**A chosen Fermi velocity for ReO3 (ReO3 type), reached by varying the pressure**

At which pressure does the Fermi velocity of ReO3 (ReO3 type) reach 9.01 ×10⁵ m/s, within 0.06 ×10⁵ m/s? Calculations with PBEsol in VASP should answer this. The choice is limited to 0, 5, 10 and 20 GPa. Settings in between can't be run.

Run one is at 0 GPa and yields 8.55 ×10⁵ m/s.

We started at the end of the range, and the result came out too low. That leaves settings on one side only. Next is 5 GPa, which gives 8.72 ×10⁵ m/s.

The last two runs, joined by a straight line, point to about 13.5 GPa. So the next run is at 10 GPa, the nearest setting available, and it gives 8.89 ×10⁵ m/s.

That step went the right way but not far enough, so the next run is further on, at 20 GPa. It gives 9.18 ×10⁵ m/s.

This search comes up empty. The results for 10 GPa and 20 GPa, which are next to each other, bracket 9.01 ×10⁵ m/s, but neither is within the tolerance. 10 GPa gets closest, at 8.89 ×10⁵ m/s. A straight line between them crosses the target at roughly 14.1 GPa.